Goal: find the pressure at which MgIn2O4 (spinel) has a lattice parameter a of 8.86 Å within 0.01 Å, using PBEsol calculations in VASP 6.6.1. Runs are possible only at 0, 5, 10 and 15 GPa.

A first calculation at 0 GPa returns 8.95 Å.

So far the result is too high. Because pressure usually shortens the lattice parameters, the search turns to 5 GPa. The run there gives 8.86 Å. This falls within the tolerance, so the search for 8.86 Å ends with two runs.